The aim of this series is to determine at which share of Cd replaced by Mg the effective electron mass of ZnCd3Te4 (Cm) reaches 0.13 mₑ, within 0.01 mₑ. Calculations with PBEsol in GPAW 26.7.0 are used to answer this. Only the settings 0, 33.3, 66.7 and 100 % are open to calculation in the present work.

The initial run was made at 0 % and produced 0.07 mₑ. The starting setting was the most extreme one available. Its value fell short of the target. Settings on the far side do not exist, so the search moved the other way. With 66.7 %, the value is 0.13 mₑ. The search is therefore complete, having required two runs in total.